Search among crystals of four elements for a given maximum zone-centre phonon frequency without LO shift

Question: which of 12 crystals of four elements has a maximum zone-centre phonon frequency without LO shift of 603 cm⁻¹, within 20 cm⁻¹? The maximum zone-centre phonon frequency without LO shift is calculated with MACE-MPA-0 in MACE, one candidate at a time. Values of the mean nearest-neighbour distance from earlier calculations are given for each candidate in the table below.

```
candidate    structure  mean nearest-neighbour distance (Å)
CrCoAsP           P3m1                               2.3206
LaSc2TiO6           R3                               2.0940
MgCdSeS           P3m1                               2.5698
TaAl5CuW        P4/mmm                               2.6476
NiPdRh4S8        F-43m                               2.3020
NaMgAlSe3         C2/c                               2.4873
InCuSn2O6           R3                               2.0582
K2TiPbO4         I-4m2                               2.2593
GaIn2Tl2Sb5       Imm2                               2.8074
Sc2NbPbO6          R32                               2.0216
Nb3CoAgMo3          R3                               2.5322
KScSn2O6          Pmm2                               2.0991
```

Earlier results for crystals of four elements show that those with a larger mean nearest-neighbour distance mostly have a lower maximum zone-centre phonon frequency without LO shift. This guides the choice of candidates.

NaMgAlSe3 is taken first. Result: 421 cm⁻¹.

The result is too low. K2TiPbO4, with a smaller mean nearest-neighbour distance of 2.2593 Å, follows and gives 616 cm⁻¹.

This crystal satisfies the tolerance for the target value 603 cm⁻¹, which ends the search after two runs.